A worked example: setting the band gap of NbCl3O (P4_2/mnm) through the biaxial strain in the (001) plane

We wish to determine the biaxial strain in the (001) plane that brings the band gap of NbCl3O (P4_2/mnm) to 4.34 eV, to within 0.01 eV. The calculations are made in VASP 6.6.1 with PBE0. It should be mentioned that the crystal structures were taken from an earlier relaxation with r2SCAN+D3(BJ). It should be kept in mind that runs are possible at -3.6, -2.4, -1.2 and 0 % and at no other settings.

We begin at 0 % and obtain 4.39 eV. Since the first run sat at the edge of the available settings and its value was too high, the remaining settings all lie on one side. Of these, −2.4 % is tried next and gives 4.34 eV. With this result the target is met within the tolerance. In total the search required two runs.